# Screening of films that contain iodine for a target surface energy

For 8 films that contain iodine, the surface energy is computed one by one with MACE-MPA-0+D3(BJ) using MACE 0.3.16, until a value of 0.202 J/m² within 0.020 J/m² is found.

Values of the mean nearest-neighbour distance are available for all candidates from earlier calculations. They are set out in the following table.

| candidate | crystal structure | film | mean nearest-neighbour distance (Å) |
|---|---|---|---|
| Cs2GeI6(111) | Fm-3m | 6.5 Å | 3.07 |
| Cd2P3I(001) | C2/c | 14.7 Å | 2.48 |
| PtI2(001) | P2_1/c | 10.0 Å | 2.62 |
| CsTlICl(110) | P4mm | 17.1 Å | 3.19 |
| BiSI(010) | Pnma | 4.2 Å | 2.78 |
| Cs3I2Br(100) | Cmmm | 9.4 Å | 3.80 |
| CsICl2(10-10) | R-3m | 7.2 Å | 2.81 |
| MgZnPI(11-20) | P3m1 | 4.3 Å | 2.38 |

Among films that contain iodine, those with a larger mean nearest-neighbour distance have mostly been found to have a lower surface energy. The choice is guided accordingly.

The first crystal calculated is CsTlICl(110), with a surface energy of 0.165 J/m². Since the result is too low, a smaller mean nearest-neighbour distance is required. The candidate Cs2GeI6(111) (3.07 Å) gives 0.150 J/m². For Cs2GeI6(111), the rule of thumb fails, as the result departs from the target. Other factors besides the mean nearest-neighbour distance must play a part, and the search proceeds. As the value lies below the target, BiSI(010) is selected, having a smaller mean nearest-neighbour distance of 2.78 Å. It gives 0.310 J/m². A straight line through the last two results puts the target at a mean nearest-neighbour distance of about 2.98 Å. Of the remaining candidates, CsICl2(10-10) comes nearest (2.81 Å) and gives 0.196 J/m². The crystal looked for is thus identified, its result matching the target of 0.202 J/m².